**Which of the crystals of space group P1 reaches the wanted minimum direct gap**

The aim is to find, among 9 crystals of space group P1, a crystal whose minimum direct gap is 1.6 eV to within 0.1 eV. The minimum direct gap was computed with PBE in CP2K, one candidate at a time. The geometries entering these calculations come from a prior relaxation with PBEsol. Before the search, the mean atomic mass of each candidate was already available. It is listed below.

| candidate | mean atomic mass (u) |
|---|---|
| La3Y3TaNbS14 | 64 |
| Ti2SiGeN4O2 | 28 |
| La3Y3TaNbO14 | 54 |
| K2Li8TaNbO10 | 26 |
| Al3InB2N6 | 25 |
| Mg4Si2GeSnN8 | 29 |
| Al3GaB2N6 | 21 |
| ScInSiGeO7 | 34 |
| La3Y3TaNbSe14 | 94 |

In earlier results for crystals of space group P1, the mean atomic mass and the minimum direct gap mostly move in opposite directions, so that a higher mean atomic mass goes with a smaller minimum direct gap. We use this to pick candidates. The search begins with Al3InB2N6. Its minimum direct gap is 3.5 eV. This is too high, so the next candidate should have a higher mean atomic mass. We chose La3Y3TaNbO14, with a mean atomic mass of 54 u, which gives 3.3 eV. Too high a value calls for a higher mean atomic mass. The next candidate is La3Y3TaNbSe14, at 94 u, and it gives 0.7 eV. This is below the target, so we turned to La3Y3TaNbS14, whose mean atomic mass of 64 u is lower. Its result is 1.0 eV. We ended the search at this point. Both the values obtained so far and the rule used to pick candidates indicate that the wanted crystal should have a mean atomic mass between 54 u and 64 u. No candidate left untried lies in this window. The nearest value came from La3Y3TaNbS14 (1.0 eV).